## Volume per atom of Mo4SiGe7 (Pm) as a function of biaxial strain in the (001) plane

We search for the biaxial strain in the (001) plane that brings the volume per atom of Mo4SiGe7 (Pm) to 15.9 Å³ within 0.1 Å³, using r2SCAN in VASP. The setup permits calculations at 0, +1.5, +3 and +4.5 % and at no other settings.

The search begins at +3 %, which gives 16.2 Å³.
The current result is too high, and stretching a crystal usually gives it more volume. The search therefore tries 0 % next and obtains 15.5 Å³.
A straight line through the last two runs reaches the target at about +1.7 %. The nearest available setting is +1.5 %, which gives 15.9 Å³.
This lies within the tolerance around the target of 15.9 Å³, so the search stops after three runs.